Objective: identify which of 8 point defects in crystals that contain lead has a maximum gap near the Fermi level of 0.35 eV, within 0.06 eV. The maximum gap near the Fermi level is calculated for one candidate at a time with PBEsol in GPAW 26.7.0. For each candidate, the distance to the site's neighbours from earlier calculations is as follows.

| candidate | crystal structure | defect | mean distance to neighbours (Å) |
|---|---|---|---|
| SiPbS3 | R3c | 12.5% Bi | 2.571 |
| Pb6SeS5 | P2/m | Ge-doped, cell of 24 atoms | 2.839 |
| PbTiO3 | P4mm | F-doped, cell of 30 atoms | 2.100 |
| TlPbI3 | Cmcm | 16.7% Se | 2.908 |
| Rb2PbCl6 | Fm-3m | Zr-doped, cell of 36 atoms | 2.456 |
| Pb2TeS | R-3m | Se-doped, cell of 28 atoms | 3.051 |
| Si4PbC5 | I-4 | 20% N | 1.942 |
| GePbTeS | R3m | Bi-doped, cell of 28 atoms | 2.798 |

Selection rule, valid for point defects in crystals that contain lead: a larger distance to the site's neighbours mostly indicates a smaller maximum gap near the Fermi level, according to earlier results.

1. The search begins with Si4PbC5 with 20% N, which gives 2.14 eV.
2. The value is too high. Bi-doped GePbTeS, with its larger distance to the site's neighbours of 2.798 Å, is calculated next and yields 0.30 eV.

This crystal is the one sought, and the search ends.